# A search over pressure for a chosen change in volume per atom of Sr2HfSnO6 (P4/mmm)

The aim was to find the pressure at which the change in volume per atom of Sr2HfSnO6 (P4/mmm) reached -3.0 %, within 0.2 %. This was done with LDA calculations in VASP. Only the settings 3, 6, 9 and 12 GPa were available for the runs.

Starting at 9 GPa, the first result was -4.4 %. The value lay below the target, but one run did not indicate the direction of change. A second run at 12 GPa gave -5.6 %. Drawing a straight line through the last two results placed the target near 5.5 GPa. The closest setting available was 6 GPa, and it gave -3.0 %. That value was close enough to -3.0 %, and no further runs were made. In total the search took three runs.